# Zr2SnC (P6_3/mmc): finding the biaxial strain in the (0001) plane that gives the wanted in-plane stress

The question here is which biaxial strain in the (0001) plane brings the in-plane stress of Zr2SnC (P6_3/mmc) to 3.44 GPa, within 0.40 GPa. I ran PET-OMat-S in UPET to find it. The available runs cover -1.5, -0.75, +0.75 and +1.5 % and nothing in between.

At +0.75 % the result is 1.83 GPa.

At this point the value was too low, and it is known that more stretching needs more tensile stress. Following that, I tried +1.5 %, which gave 3.59 GPa.

This lies close enough to the target of 3.44 GPa, and I stopped after two runs.